The task was to find, among 13 crystals that contain antimony, one whose volume per atom was 14.447 Å³ within 0.700 Å³. Candidates were calculated one at a time with SevenNet-0 in SevenNet. The mean atomic mass was already known for each candidate and is listed below.

```
candidate           mean atomic mass (u)
Ga5Sb4As (Imm2)                     91.1
Al2In2SbAs3 (R3m)                   78.8
InBSbAs (Pm)                        80.6
GaIn2Sb3 (Cc)                      110.8
Sr5SbP2O12 (P2/m)                   40.7
Al2InBSb3P (Amm2)                   72.0
LiSbSeO (R3m)                       55.9
InNi2Sb (Pmn2_1)                    88.5
In2Cu2SnSb (P-4m2)                  99.5
SbS2F (P4_2/mmc)                    51.2
In6SbAs2P3 (P31m)                   87.8
Li3SbO4 (I4/mmm)                    25.8
CaSbBr (Fmmm)                       80.6
```

The choice was guided by earlier results for crystals that contain antimony: a higher mean atomic mass mostly went with a larger volume per atom.

1. We started with Li3SbO4, which gave 9.630 Å³.
2. To bring the value up, we picked SbS2F, with a higher mean atomic mass of 51.2 u, and obtained 28.690 Å³.
3. A linear estimate from the last two results gave a mean atomic mass of about 32.2 u. The closest remaining candidate was Sr5SbP2O12 (40.7 u), which gave 12.724 Å³.

The search closed after three runs without a result. Judged by the values obtained and the rule guiding the search, the mean atomic mass sought lay between 40.7 u and 51.2 u. None of the candidates not yet computed fell within those limits. The closest value was 12.724 Å³, for Sr5SbP2O12.